Here we search among 13 crystals that contain aluminium for a crystal with a Young's modulus of 319 GPa, give or take 10 GPa. Each candidate is calculated separately with PET-MAD-S 1.6 in UPET. Before we start, it helps to look at what earlier calculations tell us. The following table gives the volume per atom for each candidate.

| candidate | volume per atom (Å³) |
|---|---|
| AlIn4P5 (Cm) | 24.56 |
| Al2Ga4In2As5N3 (Pm) | 18.85 |
| TaAlRu (Amm2) | 15.29 |
| Al3SbAsP (Imm2) | 24.13 |
| Ti3Nb3Al2C4 (P3m1) | 12.97 |
| ScAl5Ga2N8 (P-42m) | 11.14 |
| Al2CoRu (P4/mmm) | 12.40 |
| Al3GaSb3P (Cm) | 26.90 |
| Al4Sb2AsP (P3m1) | 25.48 |
| YAl3In4N8 (Cm) | 13.69 |
| AlB2AsP2 (P3m1) | 15.10 |
| Mg5AlIn (C2/m) | 21.99 |
| AlGaSbAs (I2_12_12_1) | 25.85 |

Earlier results for crystals that contain aluminium show that those with a larger volume per atom mostly have a lower Young's modulus, and we can use this to guide our choice.

We begin with TaAlRu, whose Young's modulus comes out as 219 GPa. To bring the value up toward the target, we pick a crystal with a smaller volume per atom, namely Al2CoRu with 12.40 Å³. It yields 328 GPa. That is close enough to 319 GPa, which makes this crystal the one we wanted. We needed two runs to find it.